The share of Ta replaced by Hf at which the mean nearest-neighbour distance of Ta3Si2Ge4 (C222) reaches 2.66 Å, within 0.01 Å, was determined by calculations with PBEsol in GPAW 26.7.0. Calculations are restricted to the settings 0, 33.3, 66.7 and 100 %, and no others can be run.

The search was started at 33.3 %, where 2.62 Å was obtained. Too low a value was obtained, and one run does not show which way to go. A second run at 66.7 % gave 2.66 Å. The target of 2.66 Å is met within the tolerance, so no further runs were needed.